Calculations with r2SCAN in GPAW are made, candidate by candidate, to find which of 10 crystals of space group Cm that contain arsenic reaches a formation energy of -0.473 eV/atom within 0.009 eV/atom. For every candidate, the mean atomic mass is available in advance, as listed here.

```
candidate      mean atomic mass (u)
AlGa2InAs4                     72.6
In5SbAs3P                      95.2
In4SbAs2P                      95.2
Al2Ga3Sb4As                    82.5
Al5InAs3P3                     47.3
Al3GaIn2Sb5As                  88.7
Ta4Nb2AsPC4                    88.6
In8AsP7                        75.6
Al2Ga2InAs5                    68.3
AlIn4SbAs4                     90.8
```

Earlier results for crystals of space group Cm that contain arsenic show that those with a higher mean atomic mass mostly have a higher formation energy. For crystals of space group Cm that contain arsenic, this is used to guide the choice. Calculation of the first candidate, Ta4Nb2AsPC4, yields -0.269 eV/atom. As the last value lies above the target, Al2Ga2InAs5, with a lower mean atomic mass of 68.3 u, follows. It yields -0.507 eV/atom. A straight line through the last two results puts the target at a mean atomic mass of about 71.2 u. Of the remaining candidates, AlGa2InAs4 comes nearest (72.6 u) and gives -0.473 eV/atom. This crystal is therefore the one sought, and the search ends after three runs.